For Cs4SnPbSe6 (Cm), the biaxial strain in the (001) plane is sought at which the volume per atom comes to 44.705 Å³ (within 0.090 Å³). Calculations with PBE in GPAW were used for this. Calculations can be carried out at 0, +1, +2 and +3 % only.

The first run, at 0 %, gives 43.498 Å³. The value so far is too low. Since stretching a crystal usually gives it more volume, the next run uses +1 %, which gives 44.077 Å³. The linear estimate based on the last two points is about +2.1 %. Since +2 % is the nearest setting that can be used, it was run next and yields 44.670 Å³. This falls within the tolerance, so the search is complete after three runs.